The task is to find out at which strain along [111] under uniaxial stress the Fermi velocity of InFeCo2 (Heusler) equals 5.644 ×10⁵ m/s, within 0.005 ×10⁵ m/s, using calculations with PBEsol in GPAW. One practical point before we go on: calculations can be done only at -2, -1, 0, +1 and +2 %.

We start at 0 % and get 5.597 ×10⁵ m/s.
That is too low, and one run alone does not tell us which way to go, so we make a second run at -1 %. It gives 5.629 ×10⁵ m/s.
We moved in the right direction, but not far enough yet. The next run is at -2 %, and it gives 5.652 ×10⁵ m/s.
No setting hits the target of 5.644 ×10⁵ m/s. It falls between the results for -2 % and -1 %, which sit next to each other, yet both miss by more than the tolerance. The nearest result comes from -2 %: 5.652 ×10⁵ m/s. Drawing a straight line between the two gives an estimate of about -1.7 %.